This search covers 14 crystals of two elements and looks for a bulk modulus of 208 GPa within 10 GPa, using rigid-ion Morse as implemented in LAMMPS for one candidate after another.

The following table collects the volume per atom of the candidates from earlier calculations.

| candidate | structure | volume per atom (Å³) |
|---|---|---|
| ZrO2 | I4_1/amd | 14.248 |
| MgO | zinc blende | 12.125 |
| Sc2O3 | R-3 | 12.370 |
| SiO2 | P4_12_12 | 13.271 |
| SnO2 | I4_1/amd | 13.226 |
| TiO2 | Pbca | 10.811 |
| ZrO2 | P2_1/c | 11.798 |
| SiO2 | P3_121 | 12.676 |
| SiO2 | P6_222 | 13.846 |
| GeO2 | C2/m | 9.898 |
| SiO2 | P4_2/mnm | 8.353 |
| ZrO2 | Pca2_1 | 11.414 |
| SrO | NiAs type | 17.165 |
| MgO | rock salt | 9.530 |

Among crystals of two elements, a larger volume per atom mostly goes with a lower bulk modulus, according to earlier results. This tells us where to look first.

For SrO, the first candidate, the bulk modulus is 73 GPa.

Since we fell short, we look for a smaller volume per atom. SiO2 (P4_12_12), at 13.271 Å³, gives 17 GPa.

With SiO2 (P4_12_12) we went further from the target instead of closer. The volume per atom clearly does not decide everything, but we continue. To bring the value up we choose a smaller volume per atom: SiO2 (P4_2/mnm) has 8.353 Å³ and gives 297 GPa.

From the two latest results, a straight line gives a volume per atom of roughly 9.916 Å³. Among those left, GeO2 is nearest with 9.898 Å³, and its result is 222 GPa.

A straight line through the last two results puts the target at a volume per atom of about 10.186 Å³. Of the candidates left, TiO2 comes nearest (10.811 Å³), and it gives 209 GPa.

That is close enough to 208 GPa, and this crystal is the one we were after.